Question: at which pressure does the maximum zone-centre phonon frequency without LO shift of ScAl2GaN4 (P-42m) reach 751.3 cm⁻¹, within 3.0 cm⁻¹? Calculations with PBEsol in VASP 6.6.1 answer it. Only the settings 0, 5, 10 and 15 GPa are available for runs.

The first run, at 10 GPa, gives 735.0 cm⁻¹. Since the value is too low and the direction is not yet known, the next run is at 15 GPa. It gives 750.7 cm⁻¹. The target 751.3 cm⁻¹ is met within the tolerance, and the search ends.